**The electron affinity across films with (11-20) faces and the search for a chosen value**

Among 9 films with (11-20) faces, the search is for a crystal with an electron affinity of 3.37 eV, within 0.03 eV, and the candidates are taken one by one and calculated with PBEsol using VASP.

For each of the candidates, the band gap is known from previous calculations, as summarised in the table that follows.

```
candidate        crystal structure             film  band gap (eV)
VGaC2(11-20)                   R3m            9.8 Å           0.57
Zn2SeS(11-20)                 P3m1            5.8 Å           2.55
SiGe2(11-20)                  P3m1  4.0 Å, H-capped           2.06
CdSnP2(11-20)                 P3m1            8.3 Å           0.64
GaBN2(11-20)                   R3m            5.8 Å           2.08
In5As2P3(11-20)                R3m            4.2 Å           1.62
Ga2BiAs(11-20)                 R3m            4.2 Å           1.04
CdPb3Te4(11-20)               R-3m            9.0 Å           0.81
AlInSbAs(11-20)               P3m1           13.0 Å           0.77
```

Previous results for films with (11-20) faces suggest an opposing trend: where the band gap is larger, the electron affinity is mostly smaller, and the search draws on this. Starting with CdPb3Te4(11-20), the calculation gives an electron affinity of 4.00 eV. The result lies above the target, so the next candidate should have a larger band gap. This is SiGe2(11-20), whose band gap is 2.06 eV, and it yields 2.88 eV. From a straight line through the last two results, the target should correspond to a band gap of roughly 1.51 eV, and the nearest remaining candidate, In5As2P3(11-20) with 1.62 eV, gives 3.65 eV. Across the three runs carried out, no crystal met the requirement. The guiding rule and the values already obtained indicate that the desired band gap should lie between 1.62 eV and 2.06 eV, and because none of the untried candidates falls inside these bounds, the search was brought to an end. The nearest value was found for In5As2P3(11-20), namely 3.65 eV.